Among 14 crystals that contain oxygen, the aim is one with a longitudinal speed of sound of 5.97 km/s, give or take 0.10 km/s. The longitudinal speed of sound is calculated with SevenNet-0+D3(BJ) in SevenNet 0.13.0 for one candidate after another. As a starting point, here is the volume per atom of each candidate from earlier calculations.

```
candidate   structure  volume per atom (Å³)
MgNb2O6      P2_12_12                11.553
Zr2SiSnO8        Cmm2                11.528
Ba3Zr2HfO9     P4/mmm                14.972
ScGaCu2O4       P-3m1                11.918
SrHf2PbO6        Imm2                13.791
HfTiPb2O6        Amm2                13.597
Mg4SiSnO8       F-43m                10.458
MgTiO3            R3c                10.290
Ba2TiPbO6      P4/mmm                14.426
Cd2SiGeO6          R3                11.037
HfTi2SiO8        Immm                10.301
Al3InO6            R3                 9.519
KLaSn2O6         Amm2                13.575
NbTlO4           P2/c                12.932
```

Guided by earlier results for crystals that contain oxygen, the search relies on the finding that those with a larger volume per atom mostly show a lower longitudinal speed of sound.

First up is Zr2SiSnO8, with a result of 7.85 km/s. Above the target, then. Next in line is Ba2TiPbO6, chosen for its larger volume per atom of 14.426 Å³, and it gives 5.72 km/s. A linear estimate aims at a volume per atom of about 14.086 Å³, and SrHf2PbO6, at 13.791 Å³, is the nearest candidate remaining. It gives 5.50 km/s. Against expectation, SrHf2PbO6 lands further from the target. Clearly volume per atom alone does not decide the outcome, and the search continues. To bring the value up, a crystal with a smaller volume per atom is chosen: NbTlO4, at 12.932 Å³. It gives 4.83 km/s. The rule of thumb fails for NbTlO4, whose result moves away from the target. Something besides volume per atom matters, so more candidates follow. Since the value is below the target, MgNb2O6 follows, its volume per atom of 11.553 Å³ being smaller. It returns 6.51 km/s. A straight line through the last two results puts the target at a volume per atom of about 11.996 Å³. Of the candidates left, ScGaCu2O4 comes nearest (11.918 Å³), and it gives 5.91 km/s. That matches the target of 5.97 km/s, so this crystal is the one sought.